Determination of the pressure at which SrLi4TeC (R3m) attains a prescribed minimum optical phonon frequency

The following question is considered: at which pressure is a minimum optical phonon frequency of 89.21 cm⁻¹ obtained for SrLi4TeC (R3m), within 2.00 cm⁻¹? It is answered by calculations with PBE in VASP 6.6.1. The settings open to calculation are restricted to 0, 3, 6 and 9 GPa.

The search is begun at 0 GPa, where 54.66 cm⁻¹ is obtained. The first run was made at the outermost setting available, and the value it gave lies below the target. Only settings on one side therefore remain, and the next run is made at 3 GPa, which gives 72.63 cm⁻¹.

A straight line through the last two runs reaches the target at about 5.8 GPa. The nearest available setting is 6 GPa, which gives 81.16 cm⁻¹. If the last two runs are joined by a straight line, the target is reached at about 8.8 GPa. The nearest setting that can be used is 9 GPa, where the value is 87.81 cm⁻¹. This value lies within the tolerance of the target, so the search is concluded after four runs.